# Searching among crystals that contain silicon for a set value of volume per atom

This search covers 11 crystals that contain silicon. The target is a volume per atom of 15.80 Å³, within 0.50 Å³. GAM calculations in VASP are run for one candidate at a time. The known mean atomic mass of each candidate is given in the following table.

<table>
<tr><th>candidate</th><th>structure</th><th>mean atomic mass (u)</th></tr>
<tr><td>TaVSi2As2</td><td>P4mm</td><td>72.98</td></tr>
<tr><td>Ga2SiS</td><td>I-42d</td><td>49.90</td></tr>
<tr><td>BeSiN2</td><td>I-42d</td><td>16.28</td></tr>
<tr><td>MgSiN2</td><td>I-42d</td><td>20.10</td></tr>
<tr><td>SiPbP2</td><td>I-42d</td><td>74.31</td></tr>
<tr><td>PtSi2</td><td>Pnnm</td><td>83.75</td></tr>
<tr><td>SiO2</td><td>P3_221</td><td>20.03</td></tr>
<tr><td>TiPtSi</td><td>half-Heusler</td><td>90.34</td></tr>
<tr><td>PdSi2</td><td>fluorite</td><td>54.20</td></tr>
<tr><td>HfSiO4</td><td>I4_1/amd</td><td>45.10</td></tr>
<tr><td>NiSi2</td><td>fluorite</td><td>38.29</td></tr>
</table>

The choice of candidates follows a trend seen in earlier results for crystals that contain silicon. In these, a higher mean atomic mass usually comes with a larger volume per atom.

1. First, TaVSi2As2 is calculated. The result is 14.36 Å³.
2. The result falls short of the target. So we choose PtSi2, whose mean atomic mass is higher at 83.75 u. Its result is 15.47 Å³.

This matches the target of 15.80 Å³ within the tolerance. It is the crystal that was sought.